**A worked example: the volume per atom of Sc2Te2Se (R-3m) as a function of the biaxial strain in the (0001) plane**

In this example, the question is at which biaxial strain in the (0001) plane the volume per atom of Sc2Te2Se (R-3m) reaches 27.930 Å³, within 0.050 Å³. To answer it, we run calculations with r2SCAN+rVV10 in VASP. You cannot pick any value you like here. Runs are possible at 0, +0.8, +1.6 and +2.4 %, and at no other settings.

The first calculation, at 0 %, gives 27.604 Å³.
So far the value is too low. Since stretching a crystal usually gives it more volume, the next setting should lie on the side this points to, so we try +1.6 %. It gives 28.240 Å³.
Next, we draw a straight line through the last two points. It meets the target near +0.82 %, so we run at +0.8 %, the closest setting, and get 27.924 Å³.
This result is close enough to the target of 27.930 Å³, and the search stops here after three runs.

To keep track of what we did, the next table gathers each run in the order it was made.

\begin{tabular}{lr}
\hline
strain (\%) & volume per atom (Å³) \\
\hline
0 & 27.604 \\
1.6 & 28.240 \\
0.8 & 27.924 \\
\hline
\end{tabular}